We search 11 crystals of four elements for one whose band gap equals 3.873 eV within 0.100 eV. Each candidate requires a calculation with HSE06@PBE, carried out in GPAW. Before the present calculations, all structures were relaxed with PBEsol. Each candidate's mean atomic mass is available beforehand and is shown in the table.

```
candidate	structure	mean atomic mass (u)
AgBi2S3Cl	P2_1/m	93.9
LaBi2ClO4	P4/mmm	82.0
Ga2HgPb2O6	R-3m	77.3
KLiNb2O6	R32	32.8
Sr5Ta2Nb2O15	P-3m1	51.1
Ga6Sb2As3P	P1	76.5
Hf2SiSnO8	P-1	52.6
Sr2TaGaO6	I4/m	52.2
Si2SnPbO8	Pm	42.5
MgHg2PbS4	P3m1	95.1
ZrSiSn2O8	Cmm2	40.4
```

Earlier results for crystals of four elements show that those with a higher mean atomic mass mostly have a smaller band gap. This guides the choice of the next candidate.

Starting with Ga2HgPb2O6, the band gap is found to be 2.938 eV. Since the value lies below the target, Ga6Sb2As3P follows, with its lower mean atomic mass of 76.5 u. It yields 0.955 eV. Against expectation, the result for Ga6Sb2As3P is further from the target than before. Other factors besides the mean atomic mass must play a role. We continue. Since the value lies below the target, ZrSiSn2O8 follows, with its lower mean atomic mass of 40.4 u. It yields 3.820 eV. This agrees with the target of 3.873 eV within the tolerance, which identifies the crystal sought after three runs.